**Finding the thickness of a film with (001) faces that gives Fe2Ni (I4/mmm) a set net spin moment per atom**

The thickness of a film with (001) faces is sought at which the net spin moment per atom of Fe2Ni (I4/mmm) comes to 2.08 μB (tolerance 0.01 μB). Method: PW91 in VASP 6.6.1. Structures: relaxed with PBE before these calculations. The available settings are 5.5, 11.1, 16.6 and 22.2 Å, and no others.

A first run at 11.1 Å yields 1.98 μB. Too low, but which way to go is not yet known. At 22.2 Å: 1.92 μB. The last step led away from the target. The other side, at 5.5 Å, gives 2.08 μB. This meets the target: 5.5 Å gives 2.08 μB, after three runs.